The aim is to find, among 14 crystals of space group R3m, a crystal whose bulk modulus is 121.34 GPa, to within 6.00 GPa. Candidates are calculated one after the other using SevenNet-0 in SevenNet 0.13.0.

Earlier calculations already give the volume per atom for every candidate, as listed here.

| candidate | volume per atom (Å³) |
|---|---|
| Zn5Te4Se | 28.4 |
| MgSnAs2 | 28.9 |
| In5As3P2 | 28.2 |
| LiScTe2 | 34.1 |
| AlGa2In2As5 | 26.1 |
| MgZnAl3GaO8 | 10.0 |
| Zr2SnPbO6 | 15.3 |
| TiNb3CN3 | 10.9 |
| MgMnS2 | 22.6 |
| ZnGeAs2 | 23.7 |
| SrCaPt3O8 | 14.2 |
| GaAuTeSe | 28.7 |
| CsKZnS2O6 | 16.0 |
| Al2In2SbAs3 | 27.9 |

The choice here is guided by earlier results for crystals of space group R3m, where a larger volume per atom has mostly come with a lower bulk modulus.

Starting with MgSnAs2, the calculation gives 39.49 GPa.

That is too low, so the next candidate has a smaller volume per atom: MgMnS2, with 22.6 Å³. It gives 53.25 GPa.

That is below the target. Next comes Zr2SnPbO6, with a smaller volume per atom of 15.3 Å³, and it gives 102.18 GPa.

Drawing a straight line through the two latest results, the target should lie near a volume per atom of 12.4 Å³. The closest remaining candidate is TiNb3CN3 (10.9 Å³), which yields 284.04 GPa.

A linear estimate based on the last two results gives a volume per atom of about 14.8 Å³. Since SrCaPt3O8 is nearest among those left, at 14.2 Å³, it is calculated next and gives 122.76 GPa.

The result falls within the tolerance, so this crystal is the answer and no more candidates need checking.